The task: find, among 10 crystals of space group R-3m, a crystal whose density equals 3.098 g/cm³ to within 0.300 g/cm³. r2SCAN calculations in VASP handle one candidate at a time. Each candidate comes with a known mean atomic mass, listed below.

```
candidate   mean atomic mass (u)
CuCrO2                     36.88
Ca2SeS                     47.80
LuSiO                      73.02
ZrPbN2                     81.61
Hf5GeN8                    76.94
Hf4C3O                     95.75
KLuS2                      69.55
Ge4SnSe3S2                 71.03
K2SeBr3Cl3                 55.91
Al3Ir                      68.29
```

We let earlier results guide the choice: for crystals of space group R-3m, the density is mostly higher where the mean atomic mass is higher.

1. We start with Al3Ir, which gives 7.532 g/cm³.
2. Since the value is too high, we choose Ca2SeS, with a lower mean atomic mass of 47.80 u, and obtain 3.215 g/cm³.

With this the target 3.098 g/cm³ is reached, and this crystal is our answer. The search uses two runs.